Screening crystals that contain phosphorus by band gap

The task is to find, among 13 crystals that contain phosphorus, the one with a band gap of 1.324 eV within 0.200 eV. Calculations with HSE06@PBE in GPAW treat the candidates one by one. The calculations use crystal structures relaxed beforehand with another method, PBE.

Each candidate comes with a known mean atomic mass, given below.

```
candidate           mean atomic mass (u)
Al2GaInP4 (Pm)                     45.30
B4SbP3 (P-43m)                     32.24
ZnAgP2HO7 (P-1)                    29.02
Al2Ga3AsP4 (Imm2)                  46.20
RbPH2O4 (I-42d)                    22.81
Ga10SbAsP8 (Pm)                    57.09
Al4Sb2AsP (P-42m)                  57.17
Li4Zn4AsP3 (P-43m)                 38.09
AlPO4 (P3_221)                     20.33
BeCdSn2P4 (I-4)                    60.34
AlBPN (P3m1)                       20.69
Al2In2AsP3 (Pmm2)                  56.43
Al4GaP5 (R3m)                      33.25
```

Earlier results for crystals that contain phosphorus show that those with a higher mean atomic mass mostly have a smaller band gap. This guides the choice of candidates.

RbPH2O4 comes first and gives 7.077 eV.

The value is too high, so BeCdSn2P4, with a higher mean atomic mass of 60.34 u, comes next and gives 1.380 eV.

This crystal meets the target of 1.324 eV, so no further candidate follows.